Choosing the uniaxial strain along z that gives Al2CdS4 (I-4) its target band gap

Which uniaxial strain along z gives Al2CdS4 (I-4) a band gap of 2.73 eV, within 0.01 eV? Runs with PBEsol in the unnamed code settle this. Restrict the search to 0, +0.75, +1.5, +2.25 and +3 %, since these are the only settings at which runs can be carried out.

We start at 0 % and obtain 2.82 eV. The first run, at the outermost setting, gave a value that is too high. With that, the search can only move in one direction. Next comes +1.5 %, with a result of 2.78 eV. Linearly, the target would lie at about +3.37 %. The closest setting available is +3 %. It gives 2.73 eV. The result agrees with the target of 2.73 eV within the tolerance, so no further runs are needed.

The following table sets out each run in turn, in the order in which the calculations were made.

| strain (%) | band gap (eV) |
|---|---|
| 0 | 2.82 |
| 1.5 | 2.78 |
| 3 | 2.73 |